Target: a minimum optical phonon frequency of 32 cm⁻¹ ± 1 cm⁻¹, sought among 11 crystals of space group P3m1. Each candidate is a separate Stillinger-Weber calculation in LAMMPS. The candidates and their previously known mean atomic mass are listed here.

```
candidate   mean atomic mass (u)
Zn2HgSeS2                     79
Cd6SeS5                       76
Zn3HgTe4                     113
Cd4Se3S                       90
Zn3CdTe3Se                    96
Cd2HgTe2S                    119
Zn4TeSe3                      78
Cd5HgSeS5                     83
Zn3CdS4                       55
Cd5HgSe4S2                    95
Zn3Te2S                       81
```

For crystals of space group P3m1, earlier results link a higher mean atomic mass to a lower minimum optical phonon frequency in most cases, so candidates were chosen with this in mind.

1. A first calculation for Zn3CdTe3Se returns 41 cm⁻¹.
2. Too high. Moving to a higher mean atomic mass, the search takes Zn3HgTe4, at 113 u, which returns 32 cm⁻¹.

The search ends with this crystal, whose result is within the tolerance.